Task: find the biaxial strain in the (001) plane at which Si3GeO8 (Immm) has a minimum direct gap of 3.371 eV, give or take 0.020 eV. Each run uses RPBE+D3 in VASP. Runs are only possible at 0, +0.75, +1.5 and +2.25 %.

A first calculation at 0 % gives 3.538 eV. Starting at an extreme setting gave a value that was too high. Only one direction is now open. The next run uses +1.5 % and returns 3.224 eV.

On a straight line through the last two results, the target lies at about +0.80 %. At +0.75 %, the nearest available setting, we get 3.383 eV. At +0.75 % the result, 3.383 eV, is on target. We stop here, after three runs.